Here we look for the thickness of a hydrogen-capped film with (11-20) faces at which the electron affinity of SiGe3 (R3m) equals 2.86 eV, within 0.02 eV, based on HSE06@PBE calculations in GPAW. The crystal structures were relaxed with LDA before these calculations. Runs are available only at the following settings: 5.9, 7.9, 9.8 and 11.8 Å.

A first run at 7.9 Å yields 3.03 eV. The value is above the target, and a single run cannot tell the direction. A second run at 5.9 Å gives 2.87 eV. This is close enough to 2.86 eV, so no further runs are needed.